We want to find the strain along [1-100] under uniaxial stress at which HfTaVS6 (P3m1) has a mean nearest-neighbour distance of 2.4384 Å, to within 0.0008 Å. The calculations are done with PBE+D3(BJ) in VASP. Keep in mind that calculations are possible at -2, -1, 0, +1 and +2 % and at no other settings.

We begin with +2 %, which yields 2.4538 Å. Known from physics: stretching a crystal usually moves its atoms apart. With the current value too high, the search moves to +1 % and obtains 2.4533 Å. The last step went the right way but not far enough. We go further, to 0 %, and obtain 2.4529 Å. The last change helped but did not go far enough. Going on to -2 % gives 2.4388 Å. The target is reached within the tolerance after four runs, and the search is complete.